## A search of crystals that contain tin for a given effective hole mass

Goal: an effective hole mass of 0.28 mₑ, within 0.05 mₑ, among 10 crystals that contain tin. Candidates are run singly with LDA in VASP 6.6.1. The calculations used structures previously relaxed with r2SCAN.

The table lists the band gap of every candidate, taken from earlier calculations.

```json
[
  {"candidate": "Mg2GeSnAs4", "structure": "I-4", "band gap (eV)": 0.52},
  {"candidate": "TiSi2Ge4SnO16", "structure": "Pmm2", "band gap (eV)": 1.54},
  {"candidate": "Sc2SnPbO6", "structure": "R3", "band gap (eV)": 2.26},
  {"candidate": "Y4HfTi2SnO14", "structure": "C2/m", "band gap (eV)": 2.91},
  {"candidate": "CaCu2SnSe3S", "structure": "Cm", "band gap (eV)": 0.36},
  {"candidate": "Mg2GeSnP4", "structure": "I-4", "band gap (eV)": 1.40},
  {"candidate": "Ti2SnPbO6", "structure": "I4mm", "band gap (eV)": 1.04},
  {"candidate": "Si3SnO8", "structure": "C2/m", "band gap (eV)": 3.43},
  {"candidate": "Mg2GeSnAs2P2", "structure": "C2", "band gap (eV)": 0.95},
  {"candidate": "Si7SnC8", "structure": "Pm", "band gap (eV)": 1.48}
]
```

The choice is guided by earlier results for crystals that contain tin: where the band gap is larger, the effective hole mass is mostly larger as well. Si3SnO8 is calculated first and gives 1.30 mₑ. The result is above target. Next is Sc2SnPbO6, with a smaller band gap of 2.26 eV, giving 2.64 mₑ. The rule of thumb fails for Sc2SnPbO6: its result is further from the target. Factors besides band gap play a part. To bring the value down, Mg2GeSnAs4 (band gap 0.52 eV, so smaller) is tried: 0.13 mₑ. The value is too low. Mg2GeSnAs2P2, whose band gap is larger at 0.95 eV, gives 0.21 mₑ. From a straight line through the last two points, the target lies at a band gap of roughly 1.33 eV. Mg2GeSnP4, with 1.40 eV, comes closest and gives 0.28 mₑ. This is close enough to 0.28 mₑ. The crystal sought has been found after five runs.